# A target elastic constant C12 among crystals with the cubic Laves structure

We have 9 crystals with the cubic Laves structure and want one with an elastic constant C12 of 136.2 GPa, give or take 5.0 GPa. The elastic constant C12 is obtained from MACE-MPA-0 calculations in MACE 0.3.16, for one candidate after another. From earlier calculations, the candidates have these values of volume per atom:

| candidate | volume per atom (Å³) |
|---|---|
| HfZn2 | 16.430 |
| ZrMo2 | 18.330 |
| TiMo2 | 16.683 |
| LiAg2 | 20.304 |
| ThIr2 | 19.093 |
| ThRu2 | 18.904 |
| Mg2Hf | 21.476 |
| TiNi2 | 12.674 |
| KSb2 | 32.313 |

We choose with a rule drawn from earlier results for crystals with the cubic Laves structure: a larger volume per atom mostly means a lower elastic constant C12. For the first candidate, LiAg2, the calculation gives 37.7 GPa. Too low. The next candidate, TiNi2, has a smaller volume per atom (12.674 Å³) and gives 139.7 GPa. Since the result lies within the tolerance, this is the crystal sought and no further candidates need checking.